On the biaxial strain in the (0001) plane required for a given volume per atom of Ga4Se3S (R3m)

To find the biaxial strain in the (0001) plane at which Ga4Se3S (R3m) has a volume per atom of 23.06 Å³ (within 0.06 Å³), I ran a series of PET-OMat-S+D3(BJ) calculations in UPET. Please keep in mind that only -1.6, -0.8, 0, +0.8 and +1.6 % can be computed. Intermediate settings are not accessible.

At 0 %, the calculation gives 23.69 Å³.

At this point the result is too high. It is known that stretching a crystal usually gives it more volume, so the search moves to −1.6 %. This gives 23.10 Å³.

This agrees with 23.06 Å³ within the tolerance, so no further runs are needed.